**Matching a wanted density among crystals that contain oxygen**

We look for a crystal among 16 crystals that contain oxygen with a density of 7.03 g/cm³, to within 0.10 g/cm³. Each run covers one candidate, with SCAN in VASP. The candidates and their known mean atomic masses are listed below.

<table>
<tr><th>candidate</th><th>mean atomic mass (u)</th></tr>
<tr><td>LaMgAlO4 (I4mm)</td><td>36.3</td></tr>
<tr><td>Sr2NiWO6 (Fm-3m)</td><td>51.4</td></tr>
<tr><td>LaFeO3 (cubic perovskite)</td><td>48.6</td></tr>
<tr><td>BaHf2PbO6 (Pmm2)</td><td>79.8</td></tr>
<tr><td>Ba2TiO4 (I4/mmm)</td><td>55.2</td></tr>
<tr><td>LaSO (Cmce)</td><td>62.3</td></tr>
<tr><td>PbZrO3 (cubic perovskite)</td><td>69.3</td></tr>
<tr><td>Nb2MoO8 (Cmm2)</td><td>37.3</td></tr>
<tr><td>ScAlO3 (I4/mcm)</td><td>24.0</td></tr>
<tr><td>LaLuY2O6 (Pm)</td><td>58.8</td></tr>
<tr><td>TaNbO5 (Pmn2_1)</td><td>50.6</td></tr>
<tr><td>BaWMoPbO8 (I-4)</td><td>62.7</td></tr>
<tr><td>BaSrTi2O6 (Pmm2)</td><td>41.7</td></tr>
<tr><td>ZrSiGeO6 (P2)</td><td>32.0</td></tr>
<tr><td>SrRuO3 (I4/mcm)</td><td>47.3</td></tr>
<tr><td>Ba2LaNbO6 (P4/mmm)</td><td>60.2</td></tr>
</table>

For crystals that contain oxygen, earlier results link a higher mean atomic mass mostly to a higher density. The next candidate is chosen accordingly.

Run 1, PbZrO3: 8.02 g/cm³. Since the value is too high, we pick LaLuY2O6, whose mean atomic mass is lower at 58.8 u. The result is 6.99 g/cm³. This is the crystal that was looked for, and the search ends.